## Finding the strain along [010] under uniaxial stress that gives ZrTi2PtSi4 (Pm) its wanted mean nearest-neighbour distance

Calculations with PBE in VASP 6.6.1 tell us at which strain along [010] under uniaxial stress the mean nearest-neighbour distance of ZrTi2PtSi4 (Pm) equals 2.593 Å within 0.001 Å. The available runs use -1.5, 0, +1.5 and +3 %, and nothing lies in between.

A first run at -1.5 % returns 2.572 Å. The current result is too low. Since stretching a crystal usually moves its atoms apart, the next run moves to 0 %, which gives 2.578 Å. A linear estimate gives about +3.8 %. Since +3 % is the nearest available setting, we run it and get 2.593 Å. With this value inside the tolerance, no further run is needed.